The aim was to find the pressure at which In2Au (antifluorite) has a Fermi velocity of 11.383 ×10⁵ m/s, to within 0.020 ×10⁵ m/s, using PBE calculations in Elk. We took structures that had already been relaxed with PBEsol. The available runs are restricted to 0, 1, 2, 3 and 4 GPa, and intermediate settings were not computed.

A first calculation at 4 GPa yields 11.791 ×10⁵ m/s. With the first run at an extreme setting giving too high a value, there was only one way to go, and 2 GPa was run next, giving 11.537 ×10⁵ m/s.

The last two runs, joined by a straight line, suggest roughly 0.8 GPa, and the nearest setting we could use, 1 GPa, yields 11.433 ×10⁵ m/s. The change was in the right direction but too small, and the next run, at 0 GPa, goes further. It gives 11.351 ×10⁵ m/s. No setting meets the tolerance. The target of 11.383 ×10⁵ m/s lies between the results at the neighbouring settings 0 GPa and 1 GPa, but neither is close enough. The nearest is 0 GPa, with 11.351 ×10⁵ m/s, and a straight line between the two results reaches the target at about 0.4 GPa.